## How I found the biaxial strain in the (111) plane for a chosen band gap in MgZnAl4O8 (F-43m)

To find the biaxial strain in the (111) plane that brings the band gap of MgZnAl4O8 (F-43m) to 4.14 eV (within 0.02 eV), I ran a series of PBEsol calculations in Quantum ESPRESSO 7.5. The only settings I can do runs at are -0.75, 0, +0.75 and +1.5 %.

First I tried +0.75 %. That gives 4.29 eV.
This is above the target, but one run isn't enough to know where to go, so the second run was at +1.5 %, giving 4.14 eV.
Since this is within the tolerance, I ended the search here.